Here the task was to find, among 10 crystals that contain molybdenum, a crystal with a density of states near the Fermi level of 0.248 states/eV per atom (tolerance 0.010 states/eV per atom). We worked through them one by one with HSEsol calculations in the unnamed code. We already had the mean atomic mass for each candidate, as the table below shows.

| candidate | structure | mean atomic mass (u) |
|---|---|---|
| Nb4MoC2N3 | P-6m2 | 53 |
| NiMo | Pmma | 77 |
| TiMoN | Imma | 53 |
| CoMo | Pmma | 77 |
| Mo6Si2Ge | P-62m | 78 |
| RuMo | Pmma | 99 |
| MoB | Cmcm | 53 |
| MoSi2 | Cmcm | 51 |
| MoAs | Pnma | 85 |
| Zr2TiMoN4 | P3m1 | 48 |

Earlier work on crystals that contain molybdenum had shown that a higher mean atomic mass mostly meant a higher density of states near the Fermi level, so we chose accordingly.

1. Our first calculation was for CoMo and gave a density of states near the Fermi level of 0.617 states/eV per atom.
2. To bring the value down, the next pick had a lower mean atomic mass. It was Zr2TiMoN4, whose mean atomic mass was 48 u, and the result was 0.243 states/eV per atom.

That matched 0.248 states/eV per atom, which made this the crystal we had been after.